**Which of the crystals of three elements reaches a wanted volume per atom**

Here I try to find, out of 13 crystals of three elements, one whose volume per atom is 10.9 Å³ within 0.3 Å³. Each candidate is calculated separately with r2SCAN in VASP.

Below, the candidates are listed with their known mean atomic mass.

| candidate | structure | mean atomic mass (u) |
|---|---|---|
| Zr2CN4 | P-3m1 | 36 |
| Li6Br3N | I4/m | 30 |
| ZnSnAs2 | I-42d | 83 |
| TaAgO3 | Fd-3m | 67 |
| MoSiC2 | R3m | 37 |
| Ir6Si2Ge | P-6 | 142 |
| Ti2SiGe | C222 | 49 |
| ZnGa3N4 | P-43m | 41 |
| LuSc2N3 | Immm | 51 |
| Hf3Nb2C5 | I4/mmm | 78 |
| ZrMoSi | Pnma | 72 |
| NbSi4C5 | R3m | 27 |
| AlHO2 | Pa-3 | 15 |

Earlier results for crystals of three elements show that those with a higher mean atomic mass mostly have a larger volume per atom. I used this to choose among the candidates. My first calculation is for LuSc2N3 and gives 12.1 Å³. That is too high, so I take a crystal with a lower mean atomic mass next: ZnGa3N4, with 41 u. It gives 11.5 Å³. A linear estimate gives a mean atomic mass of about 31 u. The nearest remaining candidate is Li6Br3N with 30 u, and its result is 17.7 Å³. Contrary to the rule of thumb, Li6Br3N took the value further from the target. The mean atomic mass clearly does not decide everything, and I go on. To bring the value down, I pick AlHO2, with a lower mean atomic mass (15 u), and get 6.7 Å³. A straight line through the last two results puts the target at a mean atomic mass of about 21 u. Of the remaining candidates, NbSi4C5 comes nearest (27 u), and it gives 11.1 Å³. NbSi4C5 meets the target with 11.1 Å³, after five runs.